A screen of crystals of the Cu3Au type by Fermi velocity

The target is a Fermi velocity of 7.585 ×10⁵ m/s, within 0.300 ×10⁵ m/s. There are 9 crystals of the Cu3Au type to choose from. Candidates are calculated one by one, using WC in SIESTA.

The volume per atom of every candidate is known from earlier calculations. Here they are.

```
candidate  volume per atom (Å³)
Cu3Au                     12.85
Mn3Ge                     11.78
YPd3                      16.79
AgAu3                     16.98
Pt3Ru                     14.68
LaPd3                     18.13
TiZn3                     14.16
ScPd3                     15.37
TiPd3                     14.50
```

For crystals of the Cu3Au type, earlier results link two properties. When the volume per atom is larger, the Fermi velocity is mostly higher. The search follows this trend.

First comes TiZn3. Its result is 3.669 ×10⁵ m/s. The value is too low. The next crystal, YPd3, has a larger volume per atom: 16.79 Å³. It gives 4.383 ×10⁵ m/s. This lies below the target. A larger volume per atom should help. LaPd3 is taken next, with a volume per atom of 18.13 Å³. The result is 7.498 ×10⁵ m/s. The search ends here. This crystal is the one sought.